### Biaxial strain in its plane as a handle on the film height of TiS2 (single layer)

We look for the biaxial strain in its plane that gives TiS2 (single layer) a film height of 2.826 Å, within 0.004 Å, using PBEsol calculations in SIESTA. The settings that can be run are 0, +1, +2 and +3 %, and nothing in between.

Starting at 0 %, the result is 2.854 Å. Since the starting setting was an extreme one and its result came out too high, the search can only move in one direction. Trying +2 % gives 2.796 Å. Drawing a straight line through the last two results gives an estimate of about +1.0 %. We run at +1 %, the nearest available setting, and get 2.825 Å. This result lies within the tolerance, and the search ends here.